Using PBEsol in GPAW, we calculate the formation energy of one candidate after another from 9 crystals of space group R3 until one comes within 0.0600 eV/atom of -0.5859 eV/atom. For each candidate, the volume per atom is already known from previous calculations. These values are collected below.

<table>
<tr><th>candidate</th><th>volume per atom (Å³)</th></tr>
<tr><td>ZnCdSi2S6</td><td>18.4</td></tr>
<tr><td>Na2BiSbO6</td><td>12.4</td></tr>
<tr><td>Ti3V3GaGe</td><td>14.4</td></tr>
<tr><td>Li2WSnTe6</td><td>28.9</td></tr>
<tr><td>Na2NbBiO6</td><td>12.4</td></tr>
<tr><td>ScFe2BiO6</td><td>11.0</td></tr>
<tr><td>GaAu4Pb</td><td>19.6</td></tr>
<tr><td>Co8Si7Ge</td><td>10.8</td></tr>
<tr><td>Zr3TeSe3S2</td><td>25.0</td></tr>
</table>

Earlier results for crystals of space group R3 show that those with a larger volume per atom mostly have a higher formation energy. This guides the choice of the next candidate.

We start with Na2BiSbO6. Its formation energy is -1.3883 eV/atom.

That is too low, so the next candidate is a crystal with a larger volume per atom: GaAu4Pb, whose volume per atom is 19.6 Å³. It gives -0.0247 eV/atom.

Assuming a straight line through the last two results gives an estimated volume per atom of 16.6 Å³. Of the candidates still open, ZnCdSi2S6, with 18.4 Å³, is closest. It gives -0.5858 eV/atom.

This crystal meets the requirement, and the search is complete.